### Tuning the lattice parameter a of TiSi2 (Fddd) through the share of Si replaced by Ge

This search looks for the share of Si replaced by Ge that gives TiSi2 (Fddd) a lattice parameter a of 4.8392 Å, within 0.0100 Å. Each run is a calculation with r2SCAN in VASP. The calculations could be run only at 0, 25, 50, 75 and 100 %.

The search begins at 0 %, which gives 4.7803 Å. Starting at one end of the range gave a value below the target. The search can now only go in one direction. It continues with 50 %. The result there is 4.9105 Å. Drawing a straight line through the last two results points to about 23 %. The closest setting we can use is 25 %. It gives 4.8420 Å. The value at 25 % is 4.8420 Å, close enough to 4.8392 Å. The whole search needed three runs.